For CdTe (zinc blende), the thickness of a film with (110) faces yielding a band gap of 1.48 eV to within 0.04 eV is sought. PBEsol+D3(BJ) calculations with SIESTA are used for this purpose. The geometries used here were obtained from an earlier relaxation with PBE. No settings other than 4.7, 7, 9.4 and 11.7 Å were available for the calculations.

At 4.7 Å, a value of 2.19 eV is obtained.
The value from the first run at an extreme setting was found to be too high, which left settings on one side only. 9.4 Å was taken next and gave 1.51 eV.
This result is within the tolerance, so the search was concluded.